## Tuning the mean nearest-neighbour distance of Si7Ge8C (Cm) through the pressure

The aim of this part of the work was to locate the pressure for which the mean nearest-neighbour distance of Si7Ge8C (Cm) equals 2.2358 Å within a tolerance of 0.0020 Å. The calculations were carried out with LDA in VASP 6.6.1. Since runs are possible only at 0, 2, 4 and 6 GPa, the answer is restricted to these values.

Starting at 2 GPa, we obtain 2.2494 Å.

It is known that pressure usually brings the atoms closer together. As the current result was too high, this pointed to 4 GPa as the next setting, and the run there gave 2.2359 Å. This value lies within the tolerance, so the search was complete after two runs.